Using PET-OMat-S in UPET, we search for the biaxial strain in the (0001) plane at which the strain normal to the plane of TaSiC2 (P3m1) equals 1.272 % to within 0.100 %. We should keep in mind that runs are possible only at -2.4, -1.2, +1.2 and +2.4 %.

Our first run is made at +1.2 % and returns -0.715 %. So far the result is too low. Physics tells us that a crystal that is stretched in a plane usually gets thinner across it, and following that hint we move to -2.4 %, where the value comes out at 1.250 %. Since this is within the tolerance of the target, the search ends at this point.